**Lattice parameter b of Ge4Te3Se (Pm) as a function of pressure**

The question is: what pressure brings the lattice parameter b of Ge4Te3Se (Pm) to 8.0420 Å, to within 0.0100 Å? The calculations use PBEsol in VASP. The available settings are 0, 2, 4 and 6 GPa. Values between them cannot be run.

Starting at 0 GPa, the calculation gives 8.1943 Å. At this point the result is too high. It is known that pressure usually shortens the lattice parameters. Applying this, the next setting is 4 GPa, and the run gives 8.0458 Å. No further runs are needed, because this value is within the tolerance. In total, the search took two runs.